### Adjustment of strain along [010] under uniaxial stress to obtain a given volume per atom in SiGe (Cm)

For SiGe (Cm), the strain along [010] under uniaxial stress is sought at which the volume per atom equals 22.092 Å³, with a tolerance of 0.010 Å³. The values are obtained from calculations with CHGNet 0.3.0 in the chgnet package. Only the settings -2.4, -1.2, 0, +1.2 and +2.4 % are accessible to calculation.

The first run, at -2.4 %, gives 21.964 Å³.

It is known that stretching a crystal usually gives it more volume. As the value at this stage is too low, the search proceeds to 0 %, which gives 22.067 Å³.

The direction of the last step was correct, but its size was insufficient, so a run at +2.4 %, beyond the previous setting, follows. It gives 22.178 Å³.

With the target bracketed by the runs at 0 % and +2.4 %, an intermediate setting of +1.2 % is tried, giving 22.123 Å³.

The settings 0 % and +1.2 % are adjacent among those available, and the target of 22.092 Å³ lies between their results, yet neither result falls within the tolerance. The closer of the two is 0 %, with 22.067 Å³. Linear interpolation between the two results places the target at about +0.5 %.

For reference, the runs are tabulated below in the order of their execution.

\begin{tabular}{lr}
\hline
strain (\%) & volume per atom (Å³) \\
\hline
-2.4 & 21.964 \\
0 & 22.067 \\
2.4 & 22.178 \\
1.2 & 22.123 \\
\hline
\end{tabular}